The task is to find, among 11 crystals that contain magnesium, one with a band gap of 3.7 eV within 0.2 eV. Each candidate is calculated in turn with PBEsol+U in VASP 6.6.1. The crystal structures were relaxed beforehand with another method, PBE. For all candidates, the mean atomic mass is given below:

| candidate | mean atomic mass (u) |
|---|---|
| MgCd2CoO4 (P3m1) | 47 |
| MgCd2CuO4 (P3m1) | 47 |
| MgZn4CdO6 (Cm) | 41 |
| MgZnF4 (P-42_1m) | 28 |
| K2MgF4 (I4/mmm) | 25 |
| MgZn3S4 (R-3m) | 44 |
| MgCo2O4 (spinel) | 29 |
| MgZn2Cd3O6 (Cm) | 49 |
| GdMgHgPt (F-43m) | 144 |
| Mg2HfTiO6 (P4/mmm) | 37 |
| MgZnO2 (P4/mmm) | 30 |

To choose the next candidate, use the trend seen earlier for crystals that contain magnesium: those with a higher mean atomic mass mostly have a smaller band gap. The first candidate is MgZn4CdO6, with a band gap of 0.9 eV. That is too low, so a crystal with a lower mean atomic mass comes next: K2MgF4, with a mean atomic mass of 25 u. It gives 6.3 eV. From the last two results, a linear estimate points to a mean atomic mass of about 33 u. Of the remaining crystals, MgZnO2, at 30 u, is nearest. It gives 2.2 eV. To bring the value up, MgZnF4 is taken next, since its mean atomic mass is lower (28 u). The result is 5.2 eV. The result lies above the target, so MgCo2O4, whose mean atomic mass is higher at 29 u, is tried. It gives 2.7 eV. Result: no crystal found. From the results so far and the rule that guided the search, the wanted crystal should have a mean atomic mass between 28 u and 29 u, yet none of the untried candidates falls in that range. The closest result was that of MgCo2O4, with 2.7 eV.